VASP 6.6.1 calculations with PBE+D3(BJ) guide the search. The target is a density of 9.99 g/cm³ for Pt2Se3S (P3m1), within 0.03 g/cm³. We vary the share of Se replaced by Te. Only a fixed set of settings is available: 0, 33.3, 66.7 and 100 %.

We begin with 33.3 %. This gives 9.76 g/cm³.
We fall short of the target. A second run at 100 % shows the direction. It gives 10.08 g/cm³.
The linear estimate from the last two runs is about 81 %. The nearest setting we can use is 66.7 %. The result is 10.00 g/cm³.
This meets the target of 9.99 g/cm³. The search ends.